Goal: the strain along [001] under uniaxial stress where ScIn2N3 (Cmc2_1)'s uniaxial stress comes to -0.656 GPa, within 0.100 GPa. Calculations are done with r2SCAN in VASP. The choice of setting is limited to -1, -0.5, +0.5 and +1 %.

We begin at -1 % and get -1.156 GPa. The value so far is too low. We know that more stretching needs more tensile stress. So the next setting is +0.5 %. It gives 0.627 GPa.

A linear estimate from the last two runs gives about -0.58 %. The closest setting we can use is -0.5 %. The result is -0.590 GPa. This is within the tolerance. The search ends.